The question is which of 10 crystals that contain selenium has a volume per atom of 25.71 Å³ within 0.40 Å³. To answer it, we calculate the volume per atom with PBE in VASP 6.6.1, taking the candidates one by one.

As a guide, the following table gives the known mean atomic mass of each candidate.

```
candidate	mean atomic mass (u)
SbSe (P6_3/mmc)	100
Ag2GeSe4C (I222)	77
Sb5Se (F-43m)	115
Cd2Se5 (P-3m1)	89
Si2Sb5Se (P3m1)	93
Sc2As3Se3 (I4/mmm)	69
YSe2 (Immm)	82
WSe4 (Pm-3m)	100
Be2Se (P4/nmm)	32
TiWSe3 (cubic perovskite)	94
```

For crystals that contain selenium, earlier results suggest that the mean atomic mass and the volume per atom tend to rise together: a higher mean atomic mass mostly comes with a larger volume per atom. This helps us choose among the candidates. For the first candidate, Cd2Se5, the volume per atom comes to 28.15 Å³. This is too high, so a crystal with a lower mean atomic mass is chosen next: Ag2GeSe4C, with a mean atomic mass of 77 u. It gives 22.52 Å³. By a linear estimate from the last two results, the target should lie at a mean atomic mass of about 84 u. The candidate left that comes nearest is YSe2, with 82 u, and its result is 25.95 Å³. This crystal thus meets the target of 25.71 Å³ within the tolerance, and the search is complete after three runs.